Here is how I searched 10 single layers for a band gap of 1.384 eV, within 0.080 eV. The runs used TPSS in VASP, one candidate at a time. Below is what earlier calculations give for the mean nearest-neighbour distance of each candidate.

| candidate | mean nearest-neighbour distance (Å) |
|---|---|
| BiSb3Te4SeS | 2.9549 |
| Sn3TeSeS4 | 2.6330 |
| NiI2 | 2.7394 |
| TiO2 | 1.9796 |
| WMoTe3Se | 2.6397 |
| SnPbO2 | 2.2710 |
| BiSbSe3 | 2.8764 |
| AlN | 1.8005 |
| WMoTeSeS2 | 2.4913 |
| Sb2S3 | 2.7207 |

Among single layers, a larger mean nearest-neighbour distance mostly goes with a smaller band gap. That guides the choice here. First up was WMoTe3Se. The result was 1.168 eV. Too low. Next was WMoTeSeS2, with a smaller mean nearest-neighbour distance of 2.4913 Å. The result was 1.398 eV. This one fits, so I stopped here.